Among 9 point defects in crystals that contain tantalum, the search looks for one whose substitution energy comes to 5.685 eV, give or take 0.080 eV, calculating candidates one by one with PBEsol in VASP 6.6.1.

For every candidate, the change in volume per atom is known from previous calculations, as the following table shows.

```
candidate  crystal structure                      defect  change in volume (%)
TaNbCo4                F-43m   W-doped, cell of 24 atoms                 -0.57
LiTaO3                   R3c  Nb-doped, cell of 40 atoms                 -0.03
TaNb2C3                P-3m1  Ti-doped, cell of 24 atoms                 -0.75
TiTaAl2                 Pmmm  Nb-doped, cell of 32 atoms                  0.01
Ba4Ta2O9              P6_3/m  Sr-doped, cell of 30 atoms                 -3.56
TaWN2                   Pmm2   C-doped, cell of 32 atoms                  0.19
Zr2TaNbN4               Pmm2  Sb-doped, cell of 32 atoms                  2.11
LuYTa2O8                  C2  Hf-doped, cell of 24 atoms                  0.39
TaNbAl6               P4/mmm   W-doped, cell of 32 atoms                 -0.75
```

Earlier results for point defects in crystals that contain tantalum offer a useful guide: among them, a larger change in volume per atom mostly goes with a higher substitution energy. That pattern shapes the choice of which candidate to try.

For Ti-doped TaNb2C3, the first crystal tried, the result is -0.779 eV. The result falls short, which calls for a crystal with a larger change in volume per atom. The choice falls on Sb-doped Zr2TaNbN4, at 2.11 %, and the calculation gives 5.722 eV. The result sits close enough to the target to settle the matter, and the search ends with this crystal after two runs.